Finding a target maximum zone-centre phonon frequency without LO shift among crystals of space group C2/m

Target: maximum zone-centre phonon frequency without LO shift equal to 269 cm⁻¹ within 40 cm⁻¹, among 11 crystals of space group C2/m. Method PBE, code VASP, one candidate per run. For guidance, the known mean atomic mass of every candidate is listed below.

```
candidate	mean atomic mass (u)
Mg4SiSnO8	27
GaInSb2	107
RbKLa2Te4	114
ScInN2	47
TiGe3O8	33
Y2Si2O7	31
TiO2	27
TiSi3O8	22
NiCu2Pt	95
TiC3O8	18
ZnAg2SnO4	58
```

Previous results for crystals of space group C2/m say that a higher mean atomic mass mostly means a lower maximum zone-centre phonon frequency without LO shift, at least within this group. The search relies on that. The calculated maximum zone-centre phonon frequency without LO shift of TiO2, the first candidate, is 815 cm⁻¹. The result is too high. NiCu2Pt, whose mean atomic mass is 95 u and so higher, gives 244 cm⁻¹. This crystal meets the target within the tolerance. Total: two runs.